## Biaxial strain in the (100) plane required for a target density in WSi2 (I4/mmm)

The question here is at which biaxial strain in the (100) plane the density of WSi2 (I4/mmm) reaches 10.15 g/cm³, within 0.01 g/cm³. Calculations with PBEsol in VASP are used to answer it. The available settings are limited to -1.5, -1, -0.5 and 0 %, and no runs are possible between or beyond them.

Starting at -0.5 %, the calculation gives 10.00 g/cm³. So far the result is too low. It is known that stretching a crystal usually lowers its density, and this points to -1 % as the next setting. That run gives 10.08 g/cm³. A straight line through the last two runs reaches the target at about -1.44 %. The nearest available setting is -1.5 %, which gives 10.15 g/cm³. That result is close enough to 10.15 g/cm³, and the search stops.